Search over pressure for a target minimum direct gap in Li4GeCO6 (C2)

Calculations with r2SCAN in VASP were run to find the pressure that brings the minimum direct gap of Li4GeCO6 (C2) to 5.403 eV, within 0.009 eV. At present, runs can be set up at 0, 8, 12 and 16 GPa only.

A first run at 0 GPa results in 5.113 eV. A value that is too low, from a first run at an extreme setting, leaves settings on one side only. Next in line was 12 GPa, which gave 5.379 eV. The last step went the right way but not far enough, so the next run is at 16 GPa, further on. It gives 5.401 eV. The target of 5.403 eV is met within the tolerance, and no further runs are needed.

The table below gives every run in the order of execution.

\begin{tabular}{lr}
\hline
pressure (GPa) & minimum direct gap (eV) \\
\hline
0 & 5.113 \\
12 & 5.379 \\
16 & 5.401 \\
\hline
\end{tabular}